## Matching a wanted band gap in AlN (wurtzite) by changing the thickness of a film with (10-10) faces

At what thickness of a film with (10-10) faces does AlN (wurtzite) reach a band gap of 2.67 eV, to within 0.01 eV? I run PBE calculations in Quantum ESPRESSO to answer that. Keep in mind that the setup allows 8.1, 10.8, 13.5 and 16.3 Å and nothing else.

At 10.8 Å, the first run comes out at 2.62 eV. The value lies below the target. To find the direction, I add a run at 16.3 Å, which gives 2.71 eV. The target sits between what 10.8 Å and 16.3 Å give. I run 13.5 Å, between them, which gives 2.67 eV. That is within the tolerance, and the search stops here.